Calculations with LDA in GPAW 26.7.0 are used to find the pressure that brings the volume per atom of GeTe (R3m) to 23.6 Å³, within 0.1 Å³. Calculations are available only at the following settings: 0, 1.5, 3 and 4.5 GPa.

At 0 GPa, the first run yields 25.4 Å³.
The result is too high, and because pressure lowers the volume per atom, the next setting is 1.5 GPa. It yields 24.7 Å³.
A straight line through the two latest runs gives about 3.9 GPa. Rounded to the nearest setting, 4.5 GPa, the run yields 23.6 Å³.
The value falls inside the tolerance around the target, 23.6 Å³, and the search ends.

The table lists each of these runs in sequence.

| pressure (GPa) | volume per atom (Å³) |
|---|---|
| 0 | 25.4 |
| 1.5 | 24.7 |
| 4.5 | 23.6 |